To find the pressure that gives SrZn2Sb2 (P-3m1) a mean nearest-neighbour distance of 2.72 Å (within 0.01 Å), we ran a series of PBEsol calculations in GPAW 26.7.0. Only the settings 0, 2, 4, 6 and 8 GPa can be used here, so any value in between has to be judged from these runs.

Run 1 is at 0 GPa and yields 2.80 Å. The current value is too high, and pressure usually brings the atoms closer together. This points to 2 GPa as the next setting. The run gives 2.77 Å. Drawing a straight line through the last two results, the target falls at about 5.3 GPa. The nearest setting we can use is 6 GPa. It gives 2.72 Å. This falls inside the tolerance, so no further runs are needed. In total the search took three runs.